To find the share of Cu replaced by Pd for which the lattice parameter a of Nb2Al3Cu (P6_3/mmc) equals 5.145 Å within 0.001 Å, we run a series of HSE06 calculations in the unnamed plane-wave code. The choice is restricted to the settings 0, 8.33, 16.67 and 25 %, since runs are possible at these values only.

A first calculation at 0 % yields 5.126 Å. With the first run already at an end of the range and its value too low, there was just one direction left to go. Moving that way to 8.33 % gave 5.130 Å.

That moved toward the target without reaching it, so the next run goes further, to 16.67 %, and gives 5.138 Å. A straight line through the last two runs reaches the target at about 24.0 %. The nearest available setting is 25 %, which gives 5.145 Å. This is close enough to the target of 5.145 Å, within the tolerance, and the search ends after four runs.